## Which biaxial strain in the (100) plane gives GeO2 (rutile) the maximum zone-centre phonon frequency without LO shift we want

The question here is at which biaxial strain in the (100) plane the maximum zone-centre phonon frequency without LO shift of GeO2 (rutile) reaches 962.7 cm⁻¹, within 2.0 cm⁻¹. We answer it with rigid-ion Morse calculations in LAMMPS 22 Jul 2025. Runs can only be done at the following settings: 0, +0.8, +1.6 and +2.4 %.

Our first run is at 0 %, with a result of 974.6 cm⁻¹.

The first run already used the setting at one end of the range, and the result came out too high. That leaves only the settings on one side, so the next run uses +1.6 %, which gives 952.6 cm⁻¹.

From a straight line through the last two points, the target should be at roughly +0.87 %. At +0.8 %, the nearest setting, we get 963.5 cm⁻¹.

This is close enough to the target of 962.7 cm⁻¹, which ends the search after three runs.